Runs with PBE in VASP are used to determine the biaxial strain in the (010) plane at which CoAuAs2S2 (P2_1) has an in-plane stress of 4.746 GPa, within 0.600 GPa. Calculations are available only at -3, -1.5, +1.5 and +3 %.

The initial calculation, at -3 %, returns -6.381 GPa. At this stage the result is too low. It is known that more stretching needs more tensile stress, so the search moved to -1.5 %, which gave -3.002 GPa.

A linear estimate from the last two runs puts the target at roughly +1.9 %. The closest setting available is +1.5 %, and it gives 2.639 GPa. A straight line through the last two runs reaches the target at about +2.6 %. The nearest available setting is +3 %, which gives 4.857 GPa. This meets the target within the tolerance, so the search is complete after four runs.